## Biaxial strain in the (001) plane and the band gap of SiGeN2O (Cm): locating a target value

Find the biaxial strain in the (001) plane for which the band gap of SiGeN2O (Cm) equals 3.672 eV, within 0.020 eV. The calculations use PBEsol and run in VASP 6.6.1. Calculations are available only at -1, 0, +1 and +2 %.

First, a run at 0 %. This gives 3.553 eV. We are too low, but one run cannot show the way. The next run is at -1 %. It gives 3.675 eV. The target of 3.672 eV is reached within the tolerance. The search ends after two runs.